Calculations with PBE, run in Quantum ESPRESSO, are made one candidate at a time to find which of 9 elemental crystals reaches a c-axis Drude plasma energy of 8.53 eV, within 0.20 eV.

The table lists the Fermi velocity of each candidate, taken from earlier calculations.

```
candidate  structure  mean Fermi velocity (×10⁵ m/s)
Sn          I4_1/amd                           12.38
Sc               hcp                            2.31
Sn               hcp                           12.28
Cd               hcp                           12.28
Pb               hcp                           11.16
Al          I4_1/amd                           13.71
In            I4/mmm                           14.39
Al            P6/mmm                           14.14
Si          I4_1/amd                           12.66
```

Among elemental crystals, a higher Fermi velocity mostly goes with a higher c-axis Drude plasma energy, according to earlier results. The search uses this to choose the next candidate.

First in line is Al (P6/mmm), with a calculated value of 11.91 eV. Since the value is too high, we turn to Pb, with a lower Fermi velocity of 11.16 ×10⁵ m/s. The result is 8.62 eV. That matches the target of 8.53 eV, so this is the crystal that was sought.